Tuning the volume per atom of AlGa4AsP4 (Cm) by share of Ga replaced by In

The aim here is to find the share of Ga replaced by In at which the volume per atom of AlGa4AsP4 (Cm) reaches 22.87 Å³, within 0.20 Å³. The calculations use r2SCAN in VASP. The settings available for the runs were 0, 25, 50, 75 and 100 %, and no others.

We start at 75 %, which gives 23.89 Å³. That is too high, and one run does not tell us which way to go, so a second run follows at 100 %. It gives 25.05 Å³. A linear estimate from the last two runs puts the target near 53 %, so we run at 50 %, the closest setting available, and get 22.77 Å³. The result is within the tolerance, so the search is complete after three runs in total.